### The biaxial strain in the (0001) plane at which Ge2Sb2Te5 (P-3m1) attains a prescribed volume per atom

At which biaxial strain in the (0001) plane does Ge2Sb2Te5 (P-3m1) reach a volume per atom of 29.3 Å³, within 0.1 Å³? This is answered with LDA calculations in CP2K. Only the settings -1.6, -0.8, 0, +0.8 and +1.6 % are available for calculation.

At 0 %, the first run yields 28.8 Å³.

The last result was too low. The relevant physical fact is that stretching a crystal usually gives it more volume. Accordingly, +0.8 % was chosen next. This run gave 29.0 Å³.

The last two runs, joined by a straight line, point to about +2.00 %. The closest available setting, +1.6 %, gives 29.3 Å³.

This is within the tolerance. The search is complete.

Every run described above appears in the table below, listed in the order it was made.

| strain (%) | volume per atom (Å³) |
|---|---|
| 0 | 28.8 |
| 0.8 | 29.0 |
| 1.6 | 29.3 |